Among 13 crystals of space group P4/nmm, find one with a refractive index of 1.750 to within 0.040. Each candidate needs its own PBEsol calculation in VASP. We start from known values. Earlier calculations give the band gap listed here for each candidate.

| candidate | band gap (eV) |
|---|---|
| CaHfN2 | 1.7 |
| KLaTiO4 | 2.4 |
| CaAgTeF | 1.3 |
| RbLiSe | 2.4 |
| LaCuSO | 1.6 |
| BaCuSF | 1.5 |
| CaIF | 4.0 |
| BaLiTeF | 2.6 |
| SrBrF | 5.0 |
| KMgSb | 1.3 |
| CaClF | 5.5 |
| SrZnNF | 1.3 |
| SrCdF4 | 3.7 |

We use a rule from earlier results for crystals of space group P4/nmm. A larger band gap usually comes with a lower refractive index. This guides the choice.

1. Start with CaIF. The calculated refractive index is 1.964.
2. This is above the target. Next comes SrBrF, whose band gap is larger: 5.0 eV. It gives 1.825.
3. The last two results, joined by a straight line, point to a band gap of roughly 5.5 eV. Next: CaClF (5.5 eV), result 1.775.

That matches 1.750. The search ends after three runs.